Target: an in-plane stress of 3.90 GPa ± 0.90 GPa for SnSiO4 (I4_1md). Runs with r2SCAN in VASP 6.6.1 vary the biaxial strain in the (001) plane until the target is met. Runs are possible only at -2.4, -1.2, +1.2 and +2.4 %.

The first try uses −2.4 % and yields −10.15 GPa. The value so far is too low. Since more stretching needs more tensile stress, the next run uses −1.2 %. It gives −4.76 GPa. A straight line through the last two results puts the target at roughly +0.7 %. At +1.2 %, the nearest setting available, the value is 4.12 GPa. This lies within the tolerance, so the search ends after three runs.